The pressure that gives SrRuO3 (cubic perovskite) a chosen maximum atomic spin moment

The search varies the pressure until the maximum atomic spin moment of SrRuO3 (cubic perovskite) matches 1.12 μB within 0.01 μB, using PW91 in SIESTA. The crystal structures come from an earlier relaxation with a different method, PBE. Only the settings 0, 3, 6 and 12 GPa are available for this search.

The search begins at 0 GPa, which yields 1.27 μB. The first result, from a setting at the end of the range, lies above the target. The remaining settings all lie on one side, and the search picks 3 GPa from them. This run returns 1.19 μB.

A linear estimate from the last two runs puts the target near 5.6 GPa. The run at 6 GPa, the closest setting available, gives 1.12 μB. This lies within the tolerance, so the search stops here.